Selecting from crystals that contain barium by formation energy

The question was which of 9 crystals that contain barium came to a formation energy of −2.7476 eV/atom, within 0.0400 eV/atom. Candidates were calculated one after the other with PBE in SIESTA. The volume per atom of each candidate was already known from earlier calculations:

```
candidate	structure	volume per atom (Å³)
BaLaBi	I4/mmm	40.47
BaTi2SnO6	P4/mmm	12.70
BaSrIn2O5	Cm	17.04
BaS	rock salt	33.43
BaCaCd2O4	P4/mmm	16.62
Ba2LaIrO6	R-3	16.15
BaZrO3	cubic perovskite	15.19
Ba4TiRuSn2O12	I4/mmm	14.11
Ba2VBiO6	I4/m	15.27
```

Earlier results for crystals that contain barium showed that those with a larger volume per atom mostly had a higher formation energy. This guided the choice of candidates.

A first calculation on Ba2LaIrO6 gave a formation energy of −2.4785 eV/atom. Since the value was too high, the next candidate needed a smaller volume per atom. BaTi2SnO6, at 12.70 Å³, was run and gave −2.7669 eV/atom. The value fell within the tolerance, so the search ended with this crystal.